Target minimum direct gap: a search through crystals that contain phosphorus

Which of 8 crystals that contain phosphorus reaches a minimum direct gap of 1.4 eV? A deviation of up to 0.1 eV is accepted. The candidates are calculated one after the other, using LDA in SIESTA. The crystal structures had been relaxed with PBE before these calculations.

For each candidate, the mean atomic mass is already known. It is given below.

\begin{tabular}{lr}
\hline
candidate & mean atomic mass (u) \\
\hline
Al3Ga2AsP4 (R3m) & 41.9 \\
Ag3PO4 (C2/c) & 52.3 \\
AlInP2 (R3m) & 50.9 \\
Li6AsP (P-6m2) & 18.4 \\
Li5TiP3 (C2/c) & 19.5 \\
Li3PSe2S2 (P-42\_1m) & 34.2 \\
GaIn2P3 (I-4m2) & 65.4 \\
Al6Sb2As3P (P3m1) & 55.1 \\
\hline
\end{tabular}

Earlier results cover crystals that contain phosphorus. Within this group, the minimum direct gap is mostly smaller when the mean atomic mass is higher. This trend guides the next choice.

1. The first candidate is AlInP2. Its minimum direct gap comes out as 1.1 eV.
2. Since the value is too low, Al3Ga2AsP4 follows. Its mean atomic mass of 41.9 u is lower. The calculation gives 1.4 eV.

This is the crystal looked for. The search concludes.